This search examines 10 crystals of space group Pmn2_1 for a density of 5.04 g/cm³, with a tolerance of 0.20 g/cm³. Each candidate is calculated individually with r2SCAN, using the unnamed plane-wave code.

The candidates are listed below together with their mean atomic mass, which is known beforehand.

```json
[
  {"candidate": "TiZnCu2S4", "mean atomic mass (u)": 46},
  {"candidate": "CoAuSi2", "mean atomic mass (u)": 78},
  {"candidate": "MnHO2", "mean atomic mass (u)": 22},
  {"candidate": "CoNiSiGe", "mean atomic mass (u)": 55},
  {"candidate": "NiSnSb", "mean atomic mass (u)": 100},
  {"candidate": "GaInAs2", "mean atomic mass (u)": 84},
  {"candidate": "CoAg2GeSe4", "mean atomic mass (u)": 83},
  {"candidate": "CuAg2Sn", "mean atomic mass (u)": 99},
  {"candidate": "ZrTiSn2", "mean atomic mass (u)": 94},
  {"candidate": "GaNi2As", "mean atomic mass (u)": 66}
]
```

In earlier results for crystals of space group Pmn2_1, the crystals with a higher mean atomic mass mostly also have a higher density. The search makes use of this.

Starting with CuAg2Sn, one obtains a density of 9.56 g/cm³.

The value is above the target. A lower mean atomic mass is therefore sought, and TiZnCu2S4 (46 u) is calculated next, giving 4.05 g/cm³.

A linear estimate from the two latest results gives a mean atomic mass of approximately 56 u. Of the candidates not yet calculated, CoNiSiGe lies nearest at 55 u, and it yields 7.34 g/cm³.

No untried candidate has a mean atomic mass between 46 u and 55 u, which is the range indicated by the results so far and by the rule guiding the search. The search is therefore closed after three runs. The closest result was 4.05 g/cm³, for TiZnCu2S4.